**Tuning the Debye temperature of MgZnO2 (R-3m) by strain along [1-100] under uniaxial stress**

This section determines the strain along [1-100] under uniaxial stress at which the Debye temperature of MgZnO2 (R-3m) reaches 617.6 K, within 0.8 K, using PBEsol calculations in Quantum ESPRESSO 7.5. Runs can be carried out at -1.6, -0.8, 0, +0.8 and +1.6 %, and at no other setting.

A first calculation at 0 % yields 625.8 K. The result lies above the target. Since one run alone does not indicate the direction, a second run follows at +0.8 %, giving 621.6 K.

A linear estimate from the last two results places the target near +1.56 %. The closest setting available, +1.6 %, yields 617.2 K. With 617.2 K at +1.6 %, the target of 617.6 K is reached after three runs.